The search covers 16 films that contain potassium for an electron affinity of 2.2 eV, within 0.1 eV. Each candidate is run separately with HSE06@PBE in GPAW 26.7.0. Structures come from an earlier relaxation with PBE. Earlier calculations already provide the band gaps of the candidates, shown here:

| candidate | crystal structure | film | band gap (eV) |
|---|---|---|---|
| KI(001) | rock salt | 10.8 Å | 4.808 |
| KCaCO3F(11-20) | P-6m2 | 10.3 Å | 5.654 |
| KMgSb(100) | P4/nmm | 9.7 Å | 1.510 |
| K2PtBr6(111) | Fm-3m | 6.1 Å | 2.610 |
| K2BrCl(110) | P4/mmm | 6.6 Å | 5.740 |
| KNa2I3(001) | – | 11 Å, Na at the surface | 4.236 |
| KSbS2(001) | C2/c | 11.9 Å | 2.162 |
| KNaCl2(11-20) | R-3m | 6.4 Å | 5.369 |
| K2NaAlAs2(010) | Ibam | 22.7 Å | 1.341 |
| Cs2KI3(001) | – | 11 Å, Cs at the surface | 4.677 |
| KNaTe(001) | Pnma | 18.7 Å | 2.514 |
| K2Au2GeSe4(010) | Fddd | 14.0 Å | 2.219 |
| KBiO3(11-20) | R-3c | 6.0 Å | 1.267 |
| K2PtF6(10-10) | P-3m1 | 20.4 Å | 4.603 |
| K3GaP2(110) | C2/c | 21.8 Å | 1.755 |
| KNaY2F8(11-20) | – | 8 Å, Na at the surface | 8.532 |

Among films that contain potassium, those whose band gap is larger have mostly shown a smaller electron affinity in earlier results. The search uses this as a guide. First up is KMgSb(100), at 2.4 eV. This is too high. The next candidate should have a larger band gap. K3GaP2(110), at 1.755 eV, gives 2.2 eV. With this result the search has found its crystal, after two runs.